**Finding the biaxial strain in the (100) plane that gives Ba2Tl2CuO6 (I4/mmm) the wanted volume per atom**

The question is at which biaxial strain in the (100) plane the volume per atom of Ba2Tl2CuO6 (I4/mmm) comes to 16.537 Å³, within 0.020 Å³. It is settled by PBE calculations run in Quantum ESPRESSO. The settings open to us are limited to 0, +0.75, +1.5 and +2.25 %.

Run one is at +2.25 % and gives 17.033 Å³. Next run: +0.75 %, chosen because the value is too high and stretching a crystal usually gives it more volume. It gives 16.710 Å³. A straight line through the last two runs reaches the target at about −0.05 %. The nearest available setting is 0 %, which gives 16.547 Å³. The search ends with this run, as the result lies within the tolerance.